In this section, the biaxial strain in the (100) plane was sought at which the refractive index of V2ZnO6 (C2) reached 2.18 to within 0.01. The runs were made with PBEsol in the unnamed code. No settings other than -1.5, -0.75, 0, +0.75 and +1.5 % could be used for the runs.

A first run was made at 0 %. It gave 2.15.

As the result lay below the target and the direction was not yet known, a second run was made at -0.75 %. This gave 2.18.

This lay within the tolerance of the target, and the search ended there after two runs.